Using PBEsol in Quantum ESPRESSO 7.5, we search for the biaxial strain in the (100) plane at which the shear modulus of B2AsN (P-4m2) equals 167.4 GPa to within 1.0 GPa. The only settings at which we can run the calculation are -1, 0, +1 and +2 %.

At 0 %, the first calculation gives a value of 174.2 GPa. This is too high, and a single run does not tell us which way to move, so we make a second run at +2 %. It gives 158.9 GPa.

A straight line through the last two runs reaches the target at about +0.9 %. The nearest available setting is +1 %, which gives 167.7 GPa. The result therefore lies close enough to the target of 167.4 GPa, and we stop after three runs.

The following table brings together the runs from the preceding discussion, arranged in the order in which they were done.

| strain (%) | shear modulus (GPa) |
|---|---|
| 0 | 174.2 |
| 2 | 158.9 |
| 1 | 167.7 |